# Tuning the in-plane stress of Ga2In4AsP5 (Pm) by biaxial strain in the (100) plane

This search looks for the biaxial strain in the (100) plane at which the in-plane stress of Ga2In4AsP5 (Pm) hits −1.1 GPa to within 0.2 GPa, using PBE as implemented in VASP 6.6.1. Only -2, -1, +1 and +2 % are available as settings for a run.

At −2 % the result is −2.0 GPa.

The current result is too low. It helps to recall that more stretching needs more tensile stress. Following that, we moved to +1 %, with a result of 0.9 GPa.

Fitting a straight line to the last two runs gives an estimate of about −1.1 %. We take −1 %, as close as we can get, and obtain −1.0 GPa.

That is within the tolerance, so the search ends here.